In this part I wanted to find out at which pressure the band gap of ScAl2Ga3N6 (P3m1) reaches 4.240 eV, within 0.020 eV. To answer this I ran calculations with GLLB-SC in GPAW 26.7.0. The crystal structures used here had already been relaxed with PBE. My calculations are limited to the settings 0, 2, 4 and 8 GPa.

My first run, at 2 GPa, gave 4.151 eV. The first result was too low. To see which direction would bring it up, I also calculated at 4 GPa and got 4.249 eV. That is close enough to the target of 4.240 eV, and the search ended after two runs. Between the runs, the value should pass exactly 4.240 eV at about 3.82 GPa, according to an interpolation.